Question: at which biaxial strain in the (0001) plane does the density of Hf2Ti2AlN3 (P-3m1) reach 8.659 g/cm³, within 0.010 g/cm³? I answer it with PBEsol calculations in Quantum ESPRESSO. Runs are possible at -0.75, 0, +0.75 and +1.5 % only, so I have to work with those points.

Run 1, at 0 %, gives 8.832 g/cm³. The value so far is too high. Since stretching a crystal usually lowers its density, I moved to +0.75 %, which gives 8.744 g/cm³.

Drawing a straight line through the last two results, I expect the target near +1.47 %. I run the closest setting, +1.5 %, and get 8.658 g/cm³. This is close enough to 8.659 g/cm³, and the search ends.